## A screen of point defects in crystals that contain rhodium by change in volume per atom

The search covers 10 point defects in crystals that contain rhodium, looking for a change in volume per atom of 0.632 % with a tolerance of 0.080 %. Each candidate is calculated separately with PBE in Quantum ESPRESSO 7.5.

The table below lists the distance to the site's neighbours of every candidate, taken from earlier calculations.

| candidate | crystal structure | defect | mean distance to neighbours (Å) |
|---|---|---|---|
| Al6Ni5Rh | P4/mmm | 16.7% Si | 2.421 |
| Pt2Rh | CdI2 type | Au-doped, +1.5% biaxial strain in the (0001) plane, cell of 27 atoms | 2.815 |
| AlRh | CsCl type | Zn-doped, cell of 32 atoms | 2.626 |
| CaRh2O4 | spinel | 6.25% F | 2.421 |
| Al2CoRh | P4/mmm | 25% Ni | 2.515 |
| RhO2 | P4_2/mnm | Al-doped, cell of 24 atoms | 1.916 |
| RhF3 | R-3c | 16.7% O | 1.871 |
| RhSi | P2_13 | Ga-doped, cell of 32 atoms | 2.590 |
| RhSe2 | Pa-3 | 12.5% Sb | 2.599 |
| HfRh3 | Cu3Au type | Mo-doped, cell of 32 atoms | 2.729 |

Within point defects in crystals that contain rhodium, those with a larger distance to the site's neighbours have mostly shown a larger change in volume per atom in earlier results, and the selection follows this rule. For Al-doped RhO2, the first candidate, the result is −1.683 %. With the result below the target, the search moves to a larger distance to the site's neighbours and takes Al2CoRh with 25% Ni (2.515 Å), which gives 0.533 %. A straight line through the last two results puts the target at a distance to the site's neighbours of about 2.542 Å. Of the remaining candidates, Ga-doped RhSi comes nearest with 2.590 Å and gives 0.709 %. This is the crystal that matches 0.632 %, found after three runs.